## Searching among crystals that contain zirconium for a target band gap

The question here is which of 9 crystals that contain zirconium has a band gap of 3.918 eV, within 0.100 eV. The band gap is calculated for one candidate at a time with HSE06 in VASP. Before these calculations, all structures were relaxed with PBEsol. The following table gives the known mean atomic mass of every candidate.

```json
[
  {"candidate": "ZrHfTi2O8", "structure": "Imm2", "mean atomic mass (u)": 41.1},
  {"candidate": "SrSc2ZrO6", "structure": "P2_1/c", "mean atomic mass (u)": 36.5},
  {"candidate": "ZrHfTiGeO8", "structure": "P2", "mean atomic mass (u)": 43.2},
  {"candidate": "ZrTi2Si3O12", "structure": "P1", "mean atomic mass (u)": 25.7},
  {"candidate": "ZrZnCuAgSe4", "structure": "I-4", "mean atomic mass (u)": 80.5},
  {"candidate": "SrZrO3", "structure": "R3m", "mean atomic mass (u)": 45.4},
  {"candidate": "SrZrAl2O6", "structure": "R32", "mean atomic mass (u)": 32.9},
  {"candidate": "ZrSnO3", "structure": "cubic perovskite", "mean atomic mass (u)": 51.6},
  {"candidate": "Rb4ZrPtBr12", "structure": "P-3m1", "mean atomic mass (u)": 88.2}
]
```

For crystals that contain zirconium, earlier results indicate that a higher mean atomic mass usually comes with a smaller band gap. The search uses this as a guide.

Starting with ZrTi2Si3O12, the calculation gives 5.887 eV. Next comes ZrSnO3, chosen for its higher mean atomic mass of 51.6 u because the last result was too high, and it yields 2.683 eV. Linear estimation from the last two results gives a mean atomic mass of about 41.6 u. Of the remaining crystals, ZrHfTi2O8, at 41.1 u, lies nearest, and it yields 3.877 eV. The tolerance is satisfied, which identifies this crystal as the one the search was looking for.